A target lattice parameter a among crystals of space group R3 that contain chlorine

This search goes through 10 crystals of space group R3 that contain chlorine one at a time, calculating the lattice parameter a with PBEsol in VASP, until one reaches 5.4257 Å within 0.0400 Å. The mean atomic mass is already known for each candidate:

```
candidate    mean atomic mass (u)
MnCdAg2Cl6                  59.58
NaLiMn2Cl6                  35.25
MnIn2CdCl6                  60.97
Cd2Ge2N3Cl3                 51.85
MnCdCu2Cl6                  50.71
Ag3SCl                      78.22
Hg2Ge2N3Cl3                 69.48
Zn2Ge2N3Cl3                 42.44
Mg2Ge2N3Cl3                 34.22
MnCdAu2Cl6                  77.40
```

For crystals of space group R3 that contain chlorine, earlier results show that a higher mean atomic mass mostly goes with a larger lattice parameter a. The choice of candidate follows this.

1. First up is MnCdAu2Cl6: its lattice parameter a comes out at 6.6154 Å.
2. The result is above the target, so we moved to Zn2Ge2N3Cl3, whose mean atomic mass is lower at 42.44 u. It gives 5.4303 Å.

This meets the target of 5.4257 Å, so it is the crystal in question.